## Identification of a crystal with a prescribed change in volume per atom among point defects in crystals that contain cadmium

Which of 12 point defects in crystals that contain cadmium has a change in volume per atom of -0.7 %, within 0.1 %, is examined here with r2SCAN in the unnamed plane-wave code, the change in volume per atom being calculated for one candidate at a time.

For each candidate, the distance to the site's neighbours obtained in earlier calculations is given in the table below.

\begin{tabular}{lrrr}
\hline
candidate & crystal structure & defect & mean distance to neighbours (Å) \\
\hline
Mg2ZnCdSe4 & I-42m & I-doped, cell of 32 atoms & 2.95 \\
Ga4CdSb4Se & R3m & Te-doped, cell of 30 atoms & 2.77 \\
CdGeP2 & I-42d & 6.25\% Si & 2.49 \\
Mg2Zn3CdO6 & Cm & Li-doped, cell of 36 atoms & 1.98 \\
CdP2 & Pna2\_1 & Hg-doped, cell of 24 atoms & 2.59 \\
Cd3Se2S & Cm & 12.5\% Br & 2.89 \\
Cd5HgS6 & P3m1 & As-doped, cell of 36 atoms & 2.59 \\
Cd5Te2SeS2 & R3m & Cl-doped, cell of 30 atoms & 2.86 \\
Zn5CdTeSe5 & Cm & 6.67\% Cu & 2.43 \\
ZrCdSeC & P3m1 & Ta-doped, cell of 36 atoms & 1.87 \\
ZnCdO2 & Cm & 25\% Mn, +3\% biaxial strain in the (10-10) plane & 2.07 \\
InCd2AgS4 & I-42m & Pb-doped, cell of 40 atoms & 2.68 \\
\hline
\end{tabular}

The choice of candidates was guided by earlier results for point defects in crystals that contain cadmium, according to which those with a larger distance to the site's neighbours mostly show a larger change in volume per atom.

The first crystal examined is As-doped Cd5HgS6, and its change in volume per atom is 0.6 %. The result lies above the target. Accordingly, ZnCdO2 with 25% Mn, whose distance to the site's neighbours of 2.07 Å is smaller, is calculated next and gives 1.0 %. Contrary to expectation, the calculation of ZnCdO2 with 25% Mn moves the result away from the target. The distance to the site's neighbours is thus not all that counts, and the search is continued. To lower the result, a crystal with a smaller distance to the site's neighbours is selected: Ta-doped ZrCdSeC (1.87 Å). Its calculation yields -0.8 %. This crystal is therefore the one that was sought, and the search was concluded after three runs.